### Searching crystals of three elements for a wanted minimum direct gap

Here is how I searched 12 crystals of three elements for a minimum direct gap of 2.24 eV, within 0.10 eV. The runs used revPBE in Quantum ESPRESSO, one candidate at a time. I didn't relax the structures with the method used here. They had been relaxed with PBEsol beforehand.

The table lists the mean atomic mass of each candidate. These values were known beforehand.

\begin{tabular}{lrr}
\hline
candidate & structure & mean atomic mass (u) \\
\hline
ZrTiO4 & I-4m2 & 33.85 \\
Si2GeN4 & Cc & 26.40 \\
ZnHgS2 & P3m1 & 82.52 \\
PbPTe3 & P2\_1/c & 124.19 \\
AlIn2N3 & Imm2 & 49.77 \\
Al5GaN6 & P3m1 & 24.06 \\
HfGeO4 & P-4m2 & 52.52 \\
GaCuO2 & P6\_3/mmc & 41.32 \\
Li2ZrN2 & P-3m1 & 26.62 \\
TiSi3O8 & P3m1 & 21.68 \\
HfTi3O8 & Cmmm & 37.51 \\
InCuO2 & P6\_3/mmc & 52.59 \\
\hline
\end{tabular}

The choice follows a trend seen for crystals of three elements: where the mean atomic mass is higher, the minimum direct gap is mostly smaller.

First up was ZrTiO4. The result was 2.59 eV.

Too high. Next was GaCuO2, with a higher mean atomic mass of 41.32 u. The result was 1.79 eV.

A straight line through the last two results puts the target at a mean atomic mass of about 37.12 u. Of those left, HfTi3O8 comes nearest, at 37.51 u. It gave 2.19 eV.

That matches 2.24 eV within the tolerance. This is the one. It took three runs.